### Adjusting the pressure to set the birefringence of AlCuO2 (R-3m)

We seek the pressure at which AlCuO2 (R-3m) has a birefringence of -0.413, to within 0.003, and determine it with PBEsol calculations in VASP. Calculations are available only at the following settings: 0, 4, 8, 12 and 16 GPa.

The first run, at 0 GPa, gives -0.347. The first run used a setting at one end of the available range, and its value came out too high. Only the settings on one side of it therefore remain, and the next is 4 GPa, which gives -0.365.

The last two runs, joined by a straight line, point to roughly 14.7 GPa. At 16 GPa, the nearest available setting, the result is -0.414. The result meets the target of -0.413 within the tolerance, which ends the search after three runs.

It is useful to see the whole sequence at once, and the table below gives each run in the order in which it was made.

```
pressure (GPa)  birefringence, extraordinary less ordinary index
0                                                         −0.347
4                                                         −0.365
16                                                        −0.414
```